**A target formation energy among crystals that contain bismuth**

Using WC in SIESTA, we go through 10 crystals that contain bismuth one at a time, looking for a formation energy of -2.777 eV/atom within 0.100 eV/atom. We start from the known mean atomic mass of each candidate:

<table>
<tr><th>candidate</th><th>mean atomic mass (u)</th></tr>
<tr><td>BaBiClO2 (Cmcm)</td><td>82.8</td></tr>
<tr><td>NaZr2BiO6 (P4/mmm)</td><td>51.0</td></tr>
<tr><td>Cs4NiPdBi4 (C2/m)</td><td>153.3</td></tr>
<tr><td>BiP6 (C2/m)</td><td>56.4</td></tr>
<tr><td>ScAl2BiO6 (R3)</td><td>40.4</td></tr>
<tr><td>RbNaBi2F8 (P2/m)</td><td>56.5</td></tr>
<tr><td>TaGePbBiO6 (F-43m)</td><td>76.6</td></tr>
<tr><td>Ba2NbBiO6 (P4/mmm)</td><td>67.3</td></tr>
<tr><td>In2Au3Bi (C2/m)</td><td>171.6</td></tr>
<tr><td>Ag3Bi (Cu3Au type)</td><td>133.1</td></tr>
</table>

For crystals that contain bismuth, earlier results suggest a simple rule: a higher mean atomic mass mostly means a higher formation energy. We follow it here.

The first candidate, TaGePbBiO6, comes out at -1.499 eV/atom. Since the result is above the target, we pick ScAl2BiO6, with a lower mean atomic mass of 40.4 u. Result: -2.749 eV/atom. This crystal meets the target, and we stop after two runs.